The task is to pick out, from 12 crystals that contain lead, a crystal whose minimum direct gap is 2.16 eV within 0.10 eV. Candidates are run one after another with r2SCAN in GPAW. Known mean atomic mass for all candidates:

| candidate | structure | mean atomic mass (u) |
|---|---|---|
| HgPbS2 | P3m1 | 118 |
| NaLaHfPbO6 | F-43m | 64 |
| BaZr2PbO6 | Cm | 62 |
| Pb8TeSe7 | C2/m | 146 |
| TiSnPb2O6 | R3m | 68 |
| Ba3Ti2PbO9 | Cmmm | 57 |
| Ti2SnPbO6 | P4mm | 52 |
| CsPbI2Br | Pmmm | 135 |
| Ag2GePbO4 | Ama2 | 70 |
| HgPbSe2 | I4/mcm | 141 |
| Ti2SnPb3O9 | Cmmm | 65 |
| ZrTi2Pb3O9 | Pmm2 | 64 |

Guide for the search: among crystals that contain lead, the mean atomic mass and the minimum direct gap have mostly moved in opposite directions in earlier results, a higher mean atomic mass going with a smaller minimum direct gap.

1. Run 1: HgPbSe2, with a minimum direct gap of 0.35 eV.
2. Going to a lower mean atomic mass because the value is too low: Ag2GePbO4, mean atomic mass 70 u, result 1.91 eV.
3. The last two results, joined by a straight line, meet the target at a mean atomic mass of about 59 u. Of the remaining crystals, Ba3Ti2PbO9 (57 u) is closest. It gives 2.21 eV.

This crystal meets the target of 2.16 eV. Search ended after three runs.